## Matching a target band gap among crystals of space group C2/m

Which of 8 crystals of space group C2/m had a band gap of 1.1 eV, to within 0.1 eV, was determined by calculating one candidate at a time with LDA in VASP 6.6.1. Structural relaxation had been carried out earlier with a different method, HSE06. For all candidates, the mean atomic mass had been known in advance:

```
candidate  mean atomic mass (u)
Ca2Ge3O8                     33
ZrO2                         41
Y2C3N6                       27
Ba2LaNbO6                    60
ZrSnO4                       46
Ba2Sn3O8                     58
SrW2O6                       61
Pb2TeSe                     155
```

In earlier results for crystals of space group C2/m, those with a higher mean atomic mass had mostly shown a smaller band gap. The candidates were selected on this basis.

First, Ba2Sn3O8 was calculated, giving 2.2 eV. A result that high called for a higher mean atomic mass. The next candidate, SrW2O6, with a mean atomic mass of 61 u, gave 1.3 eV. Since the value was above the target, the search moved to a higher mean atomic mass with Pb2TeSe, at 155 u, which gave 0.4 eV. After three runs, the search was closed with no crystal found. The guiding rule and the earlier results placed the mean atomic mass of the wanted crystal between 61 u and 155 u. No candidate left to try lay in this interval. The nearest value obtained was 1.3 eV, for SrW2O6.